At which biaxial strain in the (001) plane does the band gap of MnF2 (rutile) reach 2.31 eV, within 0.01 eV? Calculations with PBE+U in FLEUR MaX-R8.1 answer this. The structures used here were relaxed with PBEsol before these calculations were made. Only the values 0, +1.2, +2.4 and +3.6 % can be sampled in the calculations.

A first run at 0 % yields 2.14 eV.

Run one used the outermost setting, and the value came out too low. The remaining settings are all on one side. The search moved to +2.4 %. This run gave 2.27 eV.

The last two runs, joined by a straight line, point to about +3.1 %. At +3.6 %, the nearest available setting, the result is 2.34 eV.

We found no setting that fits. +2.4 % and +3.6 % are neighbouring settings, and their results bracket the target of 2.31 eV. Both fall outside the tolerance. +3.6 % gives the closest value, 2.34 eV. A straight line between the two results meets the target at about +3.1 %.